Using GPAW 26.7.0 with LDA, the maximum zone-centre phonon frequency without LO shift is calculated for candidates from 12 crystals of space group P4/mmm, one at a time, until one reaches 653 cm⁻¹ within 10 cm⁻¹. The candidates and their bulk modulus, as obtained in earlier calculations, are tabulated below.

| candidate | bulk modulus (GPa) |
|---|---|
| Al2CuIr | 192.06 |
| Al2CoCu | 171.76 |
| CuIr | 279.30 |
| HfTaC2 | 313.87 |
| Al2CoRu | 216.30 |
| YScN2 | 199.39 |
| Al2CuRh | 176.31 |
| VGa | 177.71 |
| Hg2Pd | 101.85 |
| ZrHfB2 | 185.55 |
| Mg3ZnSe4 | 73.19 |
| Pb2SeS | 61.83 |

Among crystals of space group P4/mmm, a higher bulk modulus has mostly gone with a higher maximum zone-centre phonon frequency without LO shift in earlier results. This trend is used to choose which candidate to try. Al2CuRh is taken first, and its maximum zone-centre phonon frequency without LO shift is 378 cm⁻¹. The value falls short of the target, so the next candidate should have a higher bulk modulus. HfTaC2, at 313.87 GPa, gives 658 cm⁻¹. This is the crystal that was sought, and the search ends here.